# Which of the crystals of three elements has the wanted effective hole mass

Problem: which of 9 crystals of three elements has an effective hole mass of 0.587 mₑ, to within 0.070 mₑ? We calculate the effective hole mass with revPBE+D3(BJ) in CP2K, one candidate at a time. The crystal structures had been relaxed with PBE before these calculations.

Earlier calculations give the band gap of each candidate, as listed in the table below.

| candidate | band gap (eV) |
|---|---|
| CaGe2O5 (P-1) | 2.4 |
| Al2GaN3 (P6_3mc) | 3.1 |
| AlGa5N6 (Cm) | 2.1 |
| Si4SnC5 (R3m) | 1.1 |
| CaZn3O4 (Pm) | 1.4 |
| AlCuS2 (I-42d) | 1.6 |
| Al5As2P3 (R3m) | 1.5 |
| SrSnO3 (Pnma) | 1.7 |
| ZnCdSe2 (P3m1) | 0.7 |

In earlier work on crystals of three elements, crystals with a larger band gap mostly had a larger effective hole mass. We rely on this trend, within crystals of three elements, to pick the next candidate.

1. Our first candidate, ZnCdSe2, gives 0.219 mₑ.
2. The result is below target, so Si4SnC5, with a larger band gap of 1.1 eV, is next. It gives 0.611 mₑ.

That makes it the crystal we set out to find.